Calculations with PBE in CP2K are used to find out at which biaxial strain in the (0001) plane the minimum direct gap of AlN (wurtzite) equals 3.991 eV, to within 0.050 eV. No run can be made at settings other than 0, +1.5, +3 and +4.5 %.

Starting at 0 %, the calculation returns 4.318 eV. Because the first run was made at an extreme setting and came out too high, every remaining choice lies on one side of it. The workflow therefore moves to +3 %, and this run returns 3.703 eV. A linear estimate from the last two results places the target near +1.6 %. The next run is therefore at +1.5 %, the closest setting available, and it gives 4.008 eV. The search is complete after three runs, because this value is within the tolerance.